The task: find the biaxial strain in the (0001) plane at which the volume per atom of Al2InN3 (P3m1) comes to 11.52 Å³, within 0.04 Å³. The runs use PBEsol in VASP. We may pick from -4.5, -3, -1.5 and 0 %. No other setting can be run.

We start at 0 %. The result is 12.07 Å³.

Our value is too high. Because stretching a crystal usually gives it more volume, the search moves toward −3 %. That run gives 11.51 Å³. Close enough. The target of 11.52 Å³ is reached, and the search ends after two runs.